Strain along [0001] under uniaxial stress as a control parameter for the volume per atom of SiC (P6_3mc)

The strain along [0001] under uniaxial stress at which the volume per atom of SiC (P6_3mc) reaches 10.363 Å³, within 0.020 Å³, was determined from Tersoff calculations performed with LAMMPS. The search is limited to the values -1.5, 0, +1.5 and +3 %, at which calculations can be performed.

The first calculation, performed at +1.5 %, yielded 10.480 Å³. The value obtained so far was too high. Since stretching a crystal usually gives it more volume, the search moved to −1.5 %, which gave 10.235 Å³. The target is reached at about +0.1 % according to a straight line through the last two results. At 0 %, the closest available setting, 10.355 Å³ was found. The deviation from the target of 10.363 Å³ is smaller than the tolerance, and the search was stopped at this point.

The following table collects every run described in this section, in the sequence in which it was carried out.

<table>
<tr><th>strain (%)</th><th>volume per atom (Å³)</th></tr>
<tr><td>1.5</td><td>10.480</td></tr>
<tr><td>−1.5</td><td>10.235</td></tr>
<tr><td>0</td><td>10.355</td></tr>
</table>